### A target band gap in crystals that contain lithium

The goal: among 13 crystals that contain lithium, find a band gap of 1.3 eV. Within 0.2 eV is fine. The band gap comes from vdW-DF2, run in SIESTA, candidate by candidate. Earlier calculations gave the volume per atom for every candidate. The table lists them.

| candidate | structure | volume per atom (Å³) |
|---|---|---|
| Li3Cd | Fm-3m | 18.0 |
| Li3Ag | Fm-3m | 16.8 |
| Li3Zn | Fm-3m | 15.9 |
| LiY6In | P-6m2 | 30.6 |
| LiNbO3 | R3c | 11.4 |
| CaLiY6 | P-6m2 | 32.9 |
| Li4PH | I4_1/a | 14.6 |
| LiTaO3 | R3c | 11.3 |
| Li8PH2N | I-4 | 12.5 |
| LiScF4 | R-3m | 11.7 |
| LiInTl2F6 | Fm-3m | 16.2 |
| Li2TaNbO6 | R3 | 11.3 |
| Li3Au | Fm-3m | 15.9 |

In crystals that contain lithium, earlier results link the two the other way round. A larger volume per atom mostly means a smaller band gap. We let that steer the choice.

Let's begin with LiY6In. We get 0.0 eV. The value is too low, so we move to a smaller volume per atom. We take Li3Cd (18.0 Å³) and get 0.0 eV. Below target. Next is Li8PH2N, whose volume per atom is smaller, at 12.5 Å³. We get 1.7 eV. Draw a straight line through the last two results. Target at a volume per atom of about 13.8 Å³. So we take Li4PH, whose volume per atom is 14.6 Å³. That gives 1.4 eV. That is within the tolerance of the target. So we have found it, after four runs.